Among 10 crystals that contain manganese, we searched for one with an elastic constant C13 of 45 GPa, within 3 GPa, calculating one candidate at a time with UPET at the PET-OMat-S level. From earlier calculations, the volume per atom is available for all candidates. These values are listed below.

| candidate | structure | volume per atom (Å³) |
|---|---|---|
| LiMnAsO4 | I-4 | 14.24 |
| Mn2Ni5Pt | P4/mmm | 11.93 |
| MnGa2Fe | P4/mmm | 13.12 |
| MnFe7CoNi5 | P4mm | 11.15 |
| MnFeCoNi9 | P4mm | 11.04 |
| MnSe | wurtzite | 26.15 |
| MnZn5O6 | P3m1 | 12.71 |
| Sr2VMnO6 | P4/mmm | 12.03 |
| MnCo2CuGe2 | P-3m1 | 12.45 |
| MnFe2Ni2 | P4/mmm | 11.21 |

For crystals that contain manganese, earlier results indicate that the elastic constant C13 is mostly lower where the volume per atom is larger. We use this to guide the choice.

A first calculation for MnFe2Ni2 gives 123 GPa. As the result is too high, MnSe was taken next because of its larger volume per atom, 26.15 Å³, and it gives 37 GPa. Since the result falls short of the target, we moved to a smaller volume per atom and calculated LiMnAsO4 (14.24 Å³), obtaining 45 GPa. The search therefore ends with this crystal, which is the one that was sought.